Question: at which pressure does the change in volume per atom of AlN (wurtzite) reach -5.4 %, within 0.2 %? We answer this with PBE calculations in the unnamed code. Runs are only possible at 3, 6, 9 and 12 GPa.

The first run, at 6 GPa, gives -2.9 %. This is too high. One run does not show which way to go, so we try 9 GPa next. It gives -4.2 %.

A straight line through the last two runs reaches the target at about 11.8 GPa. The nearest available setting is 12 GPa, which gives -5.4 %. The result falls within the tolerance. The search is done, with three runs in total.